A target effective electron mass among crystals that contain bromine

Using SIESTA with WC, effective electron mass is calculated candidate by candidate to find which of 13 crystals that contain bromine reaches 0.220 mₑ within 0.010 mₑ.

For each candidate, the band gap from earlier calculations is shown below.

```
candidate   structure  band gap (eV)
MgPb2Br6        P-3m1            2.6
NaAuBr2          R-3m            0.8
Sr2AsBr          R-3m            1.4
Cs2BrF        Heusler            4.9
K3I2Br          P-3m1            4.0
Cs2IBr        Heusler            4.2
Cs2BrCl       Heusler            4.9
Cs2GeSnBr6       P4/m            0.4
Na3I2Br         P-3m1            3.5
Na3BrCl2         Immm            4.5
BaBrF          P4/nmm            5.1
CsPbBr2Cl      P4/mmm            1.5
Sr2Br2O          Cmmm            3.2
```

Earlier results for crystals that contain bromine indicate that those with a larger band gap mostly have a larger effective electron mass, which is used to guide the search.

The calculation for Na3BrCl2 comes first and returns 0.361 mₑ.

Since the value is too high, MgPb2Br6 is tried next, having a smaller band gap of 2.6 eV. It yields 0.498 mₑ.

With MgPb2Br6, the rule of thumb based on band gap fails, and the result moves away from the target. The search continues. Next is Cs2GeSnBr6, whose band gap of 0.4 eV is smaller. Its result is 0.100 mₑ.

A straight line through the last two results puts the target at a band gap of about 1.1 eV. Closest among those left is Sr2AsBr (1.4 eV), which gives 0.214 mₑ.

This crystal is the one sought, and the search ends after four runs.